At which biaxial strain in the (0001) plane does the mean nearest-neighbour distance of HfTi3WC5 (R3m) come to 2.1803 Å, within 0.0008 Å? This was answered with PBE calculations in VASP. Runs were possible only at -1.5, -1, -0.5 and 0 %.

At -0.5 %, the first run gave 2.1850 Å.

It is known that stretching a crystal usually moves its atoms apart. Because the current value was too high, -1.5 % was chosen next. It gave 2.1749 Å.

From a straight line through the last two points, the target lay at about -0.97 %. A run at the nearest available setting, -1 %, returned 2.1800 Å.

This was close enough to 2.1803 Å to end the search. In total it took three runs.

All runs described above are listed below in the order in which they were made.

| strain (%) | mean nearest-neighbour distance (Å) |
|---|---|
| -0.5 | 2.1850 |
| -1.5 | 2.1749 |
| -1 | 2.1800 |